# Searching crystals of space group Cm for a wanted minimum optical phonon frequency

Among 17 crystals of space group Cm, we are looking for one whose minimum optical phonon frequency is 22 cm⁻¹, to within 4 cm⁻¹. Each candidate is calculated in turn with PET-OMat-S in UPET. Here are the values of bulk modulus for the candidates, known from earlier calculations.

```
candidate     bulk modulus (GPa)
Al2PN                        119
ZrHf5CN5                     247
Si6GeSnC4                    133
Al5BP6                        90
Co3Ni3Sn4S4                   85
AlIn3Bi2Sb2                   35
Mn2TeS                        36
Si2GeSn5                      44
AlGaIn2Sb3As                  44
TaNb3VN5                     325
GeSn6C                        42
Au3SiSn3                      64
Si3Ge4Sn2C                    67
Mg2Cd3TeSe4                   42
CoNi2PdSi8                   145
AlWMo2N4                      85
AlNiCu                       142
```

Among crystals of space group Cm, a higher bulk modulus usually goes with a higher minimum optical phonon frequency, according to earlier results. This helps us decide which candidate to try next. First up is Si6GeSnC4. Its minimum optical phonon frequency is 73 cm⁻¹. The value lies above the target, so we turn to AlIn3Bi2Sb2, whose bulk modulus of 35 GPa is lower. It comes out at 19 cm⁻¹. With that, this crystal meets the target of 22 cm⁻¹, and no further candidates need checking.